Control of maximum zone-centre phonon frequency without LO shift in ZnCd2SeS2 (I-4m2) by biaxial strain in the (001) plane

Using SIESTA at the LDA level, we search for the biaxial strain in the (001) plane at which ZnCd2SeS2 (I-4m2) attains a maximum zone-centre phonon frequency without LO shift of 304 cm⁻¹, to within 1 cm⁻¹. Runs are available exclusively at -1, -0.5, 0, +0.5 and +1 %, and no intermediate settings were examined.

An initial run at 0 % yields 310 cm⁻¹.

The value so far is above the target. To establish the direction of change, a second run is made at +0.5 %, returning 307 cm⁻¹.

The last two runs, joined by a straight line, indicate a setting of about +1.00 %. The nearest available choice is +1 %, returning 304 cm⁻¹.

As this matches 304 cm⁻¹ within the tolerance, the procedure is complete after three runs.

The runs are tabulated below in the order in which they were made.

| strain (%) | max. phonon at Γ, no LO shift (cm⁻¹) |
|---|---|
| 0 | 310 |
| 0.5 | 307 |
| 1 | 304 |